### Picking a crystal by its minimum direct gap among crystals of space group P3m1

The goal: among 13 crystals of space group P3m1, find a minimum direct gap of 1.7 eV. Within 0.1 eV is fine. The minimum direct gap comes from WC, run in Elk 10.4.9, candidate by candidate. The geometries here were relaxed with PBEsol first. These calculations used them as they were. Here's the mean atomic mass of each candidate. That part is known already.

```
candidate	mean atomic mass (u)
InAlN2	42.45
ZnCdTeSe	96.09
MgCdTe2	97.98
MgCdS2	50.21
AlInP2	50.94
Al2GaAs2P	50.75
MgZnO2	30.42
MgCdSe2	73.66
MgZn2S3	41.87
MgZnSe2	61.91
ZnHgSeS	94.25
MgZnTe2	86.22
Zn2Cd2Te2SeS	90.23
```

We look at earlier results for crystals of space group P3m1. Those with a higher mean atomic mass mostly show a smaller minimum direct gap. So we choose with that in mind.

First candidate: ZnHgSeS. Result: 0.2 eV.

Too low. So next we want a lower mean atomic mass. That's MgZnO2, at 30.42 u. It gives 1.7 eV.

That is within the tolerance of the target. So we have found it, after two runs.